We look for a crystal among 14 sheets that contain zirconium whose band gap is 0.352 eV, to within 0.040 eV. Each candidate is calculated in turn with PBE+D3(BJ), using GPAW. For each candidate, the mean nearest-neighbour distance is already known from previous calculations. The values are:

| candidate | form | mean nearest-neighbour distance (Å) |
|---|---|---|
| ZrSnS4 | single layer | 2.5581 |
| ZrVAs2Cl2 | 2 layers | 2.4993 |
| ZrAsBr | 3 layers | 2.6858 |
| ZrTiSeS5 | single layer | 2.3428 |
| ZrTe2 | 3 layers | 2.8843 |
| ZrSn2S6 | 2 layers | 2.5642 |
| ZrHf4Se10 | single layer | 2.6746 |
| ZrS2 | parallel, S over a deeper S | 2.5566 |
| ZrSnN2Cl2 | single layer | 2.3122 |
| ZrSnTe4 | 2 layers | 2.8948 |
| ZrSn3Se8 | 2 layers | 2.6961 |
| ZrHf2Ti2S10 | 2 layers | 2.4592 |
| Zr3TaSe8 | 2 layers | 2.6423 |
| ZrHf2Se2S4 | 2 layers | 2.5697 |

The choice of candidates is guided by earlier results for sheets that contain zirconium, in which a larger mean nearest-neighbour distance mostly came with a smaller band gap.

The search begins with ZrSnN2Cl2. Its calculated band gap is 1.407 eV.

This is too high, so a crystal with a larger mean nearest-neighbour distance is next: ZrAsBr, whose mean nearest-neighbour distance is 2.6858 Å. It gives 0.354 eV.

This crystal is the one sought, and the search ends with two runs in total.